Screening crystals of space group I-4 that contain oxygen by density

We search 11 crystals of space group I-4 that contain oxygen for a density of 5.632 g/cm³, within 0.200 g/cm³. Candidates are calculated one by one with MACE-MPA-0+D3(BJ) in MACE.

As a guide, here is the known mean atomic mass of every candidate.

\begin{tabular}{lr}
\hline
candidate & mean atomic mass (u) \\
\hline
ErYV2O8 & 41 \\
AlPO4 & 20 \\
NaLaZrHfO6 & 53 \\
BaSrZrTiO6 & 46 \\
ZrHfTi2O8 & 41 \\
Al4As3PO16 & 26 \\
Zr2HfTiO8 & 45 \\
BaZrHfPbO6 & 71 \\
RbLaAu4O8 & 81 \\
Sc2TaNbO8 & 41 \\
BPO4 & 18 \\
\hline
\end{tabular}

Among crystals of space group I-4 that contain oxygen, those with a higher mean atomic mass mostly have a higher density, according to earlier results. The search follows this.

AlPO4 is tried first. Its density is 2.195 g/cm³.

That is too low. So we take a crystal with a higher mean atomic mass: BaSrZrTiO6, at 46 u. It gives 5.640 g/cm³.

So this crystal is the one. The search took two runs.